Goal: a Fermi velocity of 3.68 ×10⁵ m/s, within 0.20 ×10⁵ m/s, among 10 crystals of space group Cmmm. One candidate per run, calculated with PBEsol in SIESTA 5.4.2.

Each candidate's volume per atom, as obtained in earlier calculations, is given here.

| candidate | volume per atom (Å³) |
|---|---|
| TaAl | 16.403 |
| CuPt3 | 14.218 |
| TiVSi2 | 13.455 |
| InCu2Sn | 17.624 |
| CoAg | 14.042 |
| Cu3Rh | 12.005 |
| TaSi | 15.409 |
| HfW | 17.839 |
| NbMo | 16.365 |
| MnZn3 | 12.951 |

For crystals of space group Cmmm, the Fermi velocity is mostly higher where the volume per atom is larger, according to earlier results. The next candidate is chosen on this basis. CoAg comes first and gives 3.02 ×10⁵ m/s. Since the value is too low, the next candidate is TaSi, whose volume per atom is larger (15.409 Å³). Result: 8.43 ×10⁵ m/s. From a straight line through the last two runs, the target lies near a volume per atom of 14.209 Å³. CuPt3 (14.218 Å³) is nearest among the rest and gives 5.07 ×10⁵ m/s. The search ended without a match. Based on the results so far and the search rule, the wanted crystal should have a volume per atom between 14.042 Å³ and 14.218 Å³, but no untried candidate falls in that range. The closest result was that of CoAg, at 3.02 ×10⁵ m/s.